The aim is to identify, among 10 crystals that contain sulfur, a crystal whose minimum direct gap is 7.76 eV within 0.10 eV. Calculations with HSE06@PBE in GPAW 26.7.0 are performed on one candidate at a time. Structural relaxation preceded these calculations and was performed with PBEsol. Each candidate's mean atomic mass has been determined previously and is shown below.

| candidate | mean atomic mass (u) |
|---|---|
| RbNaS (P4/nmm) | 47 |
| MgCd2HgS4 (Cm) | 72 |
| MgCd3Se2S2 (Cmm2) | 73 |
| BaPS3 (P2_1/c) | 53 |
| WMoS6 (P2_1) | 59 |
| BeCd2Te2S (I-4m2) | 87 |
| Li3PS4 (I-42m) | 23 |
| MgSO4 (Cmcm) | 20 |
| Sn6SeS5 (P-3m1) | 79 |
| AgAsS2 (R-3) | 62 |

In crystals that contain sulfur, a higher mean atomic mass has usually been associated with a smaller minimum direct gap. This observation, limited to crystals that contain sulfur, guides the order in which candidates are examined.

The first calculation concerns BeCd2Te2S and yields a minimum direct gap of 1.73 eV. The value lies below the target. The next candidate is therefore Li3PS4, with a lower mean atomic mass of 23 u, and its calculation yields 4.03 eV. Because this value is below the target, the next calculation concerns MgSO4, whose mean atomic mass is lower, at 20 u. It returns 7.76 eV. Accordingly, this is the crystal sought, and no further candidates need to be examined.